### Selecting from crystals that contain arsenic a crystal with a chosen isotopically pure lattice thermal conductivity at 300 K

Which of 10 crystals that contain arsenic reaches an isotopically pure lattice thermal conductivity at 300 K of 38 W/(m K), within 3 W/(m K), is settled by calculation. With PET-OMAD-S in UPET, the candidates are treated one at a time.

The following table gives, for each candidate, the transverse speed of sound obtained in earlier calculations.

```
candidate    structure  transverse speed of sound (km/s)
AlBAs2           P-4m2                               3.5
Ga5Sb4As           R3m                               2.2
In5Sb4As           R3m                               1.9
GaAs              Pa-3                               2.6
Ca2AsBr           R-3m                               2.4
In2AsP           P-4m2                               2.3
Al4As3P          I-42m                               3.3
B3AsN2           I-4m2                               6.7
AlGa2InAs4       P-4m2                               2.5
AlGa3Sb2As2       Cmm2                               2.5
```

The choice is guided by what earlier results show for crystals that contain arsenic: a higher transverse speed of sound usually comes with a higher isotopically pure lattice thermal conductivity at 300 K. Starting with B3AsN2, we find an isotopically pure lattice thermal conductivity at 300 K of 115 W/(m K). This is too high, so the next candidate should have a lower transverse speed of sound: AlBAs2, with a transverse speed of sound of 3.5 km/s. It gives 79 W/(m K). Too high. Following the rule of thumb, we choose In5Sb4As, whose transverse speed of sound of 1.9 km/s is lower, and find 8 W/(m K). By a linear estimate the target should lie at a transverse speed of sound of about 2.6 km/s. No remaining candidate is closer than GaAs, at 2.6 km/s, and its result is 10 W/(m K). Too low. Following the rule of thumb, we choose Al4As3P, whose transverse speed of sound of 3.3 km/s is higher, and find 41 W/(m K). This crystal satisfies the search, which ends here after five runs.